The question is which of 9 crystals with the Heusler structure that contain molybdenum reaches a Drude plasma energy of 8.209 eV, to within 0.200 eV. Each candidate is calculated in turn using PBEsol in the unnamed code.

Earlier calculations provide the volume per atom of each candidate, as listed below.

\begin{tabular}{lr}
\hline
candidate & volume per atom (Å³) \\
\hline
Ti2RuMo & 14.6 \\
TaWMo2 & 15.9 \\
Mo2SiGe & 14.3 \\
Ti2NiMo & 14.1 \\
TaW2Mo & 16.0 \\
AlRu2Mo & 13.9 \\
TiNbMo2 & 15.8 \\
ZrNbMo2 & 17.0 \\
Ta2WMo & 16.4 \\
\hline
\end{tabular}

The next candidate was chosen using a trend from earlier results for crystals with the Heusler structure that contain molybdenum: a larger volume per atom mostly goes with a higher Drude plasma energy.

The first calculation, for Mo2SiGe, gives 7.825 eV. This is too low, so a crystal with a larger volume per atom is next: TiNbMo2, whose volume per atom is 15.8 Å³. It gives 7.828 eV. Too low, so a crystal with a larger volume per atom is tried: TaW2Mo, at 16.0 Å³, which gives 7.277 eV. The result for TaW2Mo moved away from the target, against the rule of thumb, so the volume per atom is not all that counts. The search continues. Since the value is too low, the next candidate is Ta2WMo, with a larger volume per atom of 16.4 Å³. Its result is 8.116 eV. The search stopped here, since this crystal gives the required value within the tolerance.